This entry tracks the search for the biaxial strain in the (001) plane that brings the density of MnCo3 (P4/mmm) to 8.37 g/cm³, within 0.01 g/cm³, using PBE calculations in VASP. The available runs cover -2, -1, 0, +1 and +2 %, and nothing in between or beyond.

At +2 %, the first result is 8.21 g/cm³.

The value so far is too low. Since stretching a crystal usually lowers its density, the next setting to try is +1 %, which gives 8.27 g/cm³.

A linear estimate from the last two runs points to about −0.7 %. We use −1 %, the closest setting available, and get 8.36 g/cm³.

That counts as a match for the target, and the search ends here after three runs.